To find the pressure at which GaSb (wurtzite) has a density of 5.688 g/cm³ (within 0.020 g/cm³), I ran PBEsol calculations in the unnamed code. Calculations can only be done at 0, 1, 2, 3 and 4 GPa.

At 0 GPa, the first calculation gives 5.579 g/cm³. So far the value is too low. The next setting follows from the fact that pressure raises the density, which points to 1 GPa. Its result is 5.687 g/cm³. With this result inside the tolerance, the search is complete after two runs.